## Biaxial strain in the (0001) plane as a means of setting the density of Cr7W6 (R-3m)

For Cr7W6 (R-3m), the biaxial strain in the (0001) plane is sought that yields a density of 13.388 g/cm³, with a tolerance of 0.020 g/cm³. Answers are obtained from PBE calculations carried out with the unnamed code. The available runs are restricted to settings of -1.5, -0.75, 0, +0.75 and +1.5 %.

An initial calculation at 0 % yields 13.630 g/cm³. The current value is too high. As stretching a crystal usually lowers its density, the appropriate next setting is +1.5 %, for which the calculation returned 13.382 g/cm³. This falls within the tolerance, and the search is accordingly concluded. The interpolated setting for exactly 13.388 g/cm³ is approximately +1.464 %.